At what strain along [0001] under uniaxial stress does the mean nearest-neighbour distance of CoPt (R-3m) come to 2.6798 Å (within 0.0030 Å)? To find out, we ran MEAM calculations in LAMMPS. Only a fixed set of settings is available for runs, namely -4.5, -3, -1.5 and 0 %.

At -3 %, the first calculation gives 2.6342 Å. Given that stretching a crystal usually moves its atoms apart, and with the last value too low, the search moves on to -1.5 %. That run gives 2.6558 Å. From a straight line through the last two points, the target should be at roughly +0.2 %. At 0 %, the nearest setting, we get 2.6780 Å. The target of 2.6798 Å is met within the tolerance, and the search ends here.